# Screening crystals that contain copper for a target minimum direct gap

This search aimed to find, among 10 crystals that contain copper, one whose minimum direct gap came within 0.1 eV of 3.3 eV. Each candidate was calculated in turn with PBEsol+U using VASP 6.6.1.

The volume per atom of each candidate was already known from earlier calculations and is listed below.

```
candidate,structure,volume per atom (Å³)
LaCuO2,R-3m,17.606
CdCu2SnO4,C2/m,13.824
AlCuAsCl,R3m,21.288
CuScO2,R-3m,12.554
VCu3Te4,P-43m,25.037
AlGaCu2O4,C2/m,10.368
AlGaCu2Te4,I-4,26.901
AlCuO2,P6_3/mmc,9.881
ZnCu2SiSe2S2,C2,18.921
Cu2ZnSnSe4,I-4,22.479
```

Among crystals that contain copper, earlier results had shown that a larger volume per atom was mostly accompanied by a smaller minimum direct gap. I used this to choose the next candidate. Starting with AlCuAsCl, the minimum direct gap was found to be 1.4 eV. Since the result was too low, the next candidate was chosen with a smaller volume per atom. This was AlGaCu2O4 (10.368 Å³), which gave 2.2 eV. The value fell short of the target, and AlCuO2, whose volume per atom of 9.881 Å³ was smaller, was calculated next. It gave 3.3 eV. This was the crystal that had been sought, and the search ended there.